Among 12 crystals of space group C2/m, one with a band gap of 5.196 eV is sought. The tolerance is 0.200 eV. Calculations use r2SCAN in VASP and cover one candidate per run. The geometries come from a prior relaxation with PBEsol.

The candidates and their known mean atomic masses are as follows.

```
candidate	mean atomic mass (u)
TaNO	70.3
Ge3Sn	84.1
Ti2V2CN	37.3
Nb2Co7	66.5
YSc6InN8	36.6
FeNiW4B4	89.3
Al3Cu4	47.9
Li2CO3	12.3
ZnSnO3	46.4
Rb2GeS3	56.6
TaAlO4	45.3
KCrO2	30.8
```

For crystals of space group C2/m, earlier results link the mean atomic mass to the band gap. A higher mean atomic mass mostly means a smaller band gap. Candidates are chosen accordingly.

First, Rb2GeS3 is tried. Its band gap is 2.603 eV.

The value lies below the target. So the next candidate should have a lower mean atomic mass. KCrO2 is chosen, at 30.8 u. Its result is 2.646 eV.

Since the value is too low, Li2CO3 follows. Its mean atomic mass of 12.3 u is lower. The calculation gives 5.119 eV.

The tolerance is met. This crystal is the result of the search.